### Searching among crystals that contain zirconium for a given band gap

This search looked for a crystal among 11 crystals that contain zirconium with a band gap of 0.89 eV, within 0.04 eV. The band gap was computed one candidate at a time, with r2SCAN in VASP. The atomic positions and cell shapes came from an earlier relaxation with r2SCAN+D3(BJ).

For all candidates, the mean atomic mass was already available, as shown in the table.

| candidate | structure | mean atomic mass (u) |
|---|---|---|
| ZrMo2O8 | C2/m | 37.4 |
| Zr2TeSe3 | P-3m1 | 91.2 |
| ZrHf2TaSe8 | P2/m | 105.1 |
| ZrPtS4 | P2/m | 69.1 |
| ZrHfTeSeS2 | Pm | 90.1 |
| ZrSeS | P3m1 | 67.4 |
| ZrSn3S8 | P-3m1 | 58.7 |
| ZrSe2 | CdI2 type | 83.1 |
| ZrSn3Se3S5 | P1 | 70.4 |
| ZrHf4Se10 | C2/m | 106.3 |
| ZrHfSe2S2 | Cm | 82.0 |

For crystals that contain zirconium, earlier results had shown that a higher mean atomic mass mostly went with a smaller band gap. The next candidate was chosen with this in mind.

The first candidate was ZrSn3Se3S5, with a calculated band gap of 0.75 eV.

Because the result was too low, the search turned to a lower mean atomic mass. ZrSeS, with a mean atomic mass of 67.4 u, gave 0.92 eV.

This crystal was therefore the one sought, found after two runs.